Finding the biaxial strain in the (100) plane that gives BaTiO3 (P4mm) a chosen minimum direct gap

The question is this. At what biaxial strain in the (100) plane does the minimum direct gap of BaTiO3 (P4mm) reach 2.323 eV, within 0.004 eV? We answer it with PBE calculations in FLEUR. Before these calculations, each crystal structure had been relaxed with PBEsol. Bear in mind that the runs are limited to 0, +0.8, +1.6 and +2.4 %.

At +0.8 %, the starting point, the value is 2.295 eV. The value is below the target. To find out which way to move, we add a run at +1.6 %. This gives 2.325 eV. The result falls within the tolerance. No further runs are needed.